Tuning the maximum zone-centre phonon frequency without LO shift of LiGeBO4 (I-4) by pressure

At which pressure does the maximum zone-centre phonon frequency without LO shift of LiGeBO4 (I-4) reach 943 cm⁻¹, within 2 cm⁻¹? We answer this with calculations using PBEsol in VASP. Runs can be done at 0, 1.5, 3 and 6 GPa, and at no other setting.

At 0 GPa, the first run gives 924 cm⁻¹. The result of the first run, made at the edge of the range of settings, was below the target. This leaves settings on one side only. Of these, 3 GPa is run next, with the result 943 cm⁻¹. This result is within the tolerance, and the search ends after two runs.